**Finding the strain along [0001] under uniaxial stress that sets the band gap of GaIn2P3 (P3m1)**

Target: a band gap of 0.46 eV ± 0.01 eV for GaIn2P3 (P3m1). Setting varied: strain along [0001] under uniaxial stress. Method: LDA in SIESTA 5.4.2. Before the property calculations, each structure was relaxed with PBEsol. Runs are available only at -0.75, 0, +0.75 and +1.5 %.

The first run, at 0 %, gives 0.53 eV. Too high, but one run gives no direction. A second run at +0.75 % yields 0.50 eV. A straight line through the last two runs reaches the target at about +1.75 %. The nearest available setting, +1.5 %, gives 0.46 eV. The search is complete after three runs, since this value is within the tolerance.